At which biaxial strain in the (001) plane does the density of ZrHf3Ti2N6 (C2/m) reach 10.147 g/cm³, within 0.020 g/cm³? Calculations with PET-OMat-S in UPET answer this. No setting other than -1.6, -0.8, 0, +0.8 and +1.6 % can be run.

At −0.8 %, the starting value is 10.112 g/cm³. With the value too low and given that stretching a crystal usually lowers its density, the search continues at −1.6 %: 10.207 g/cm³. Neither −1.6 % nor −0.8 %, which are neighbours among the available settings, gives a result within tolerance, although 10.147 g/cm³ lies between the two. The nearest result is 10.112 g/cm³, from −0.8 %. Interpolating linearly gives about −1.09 %.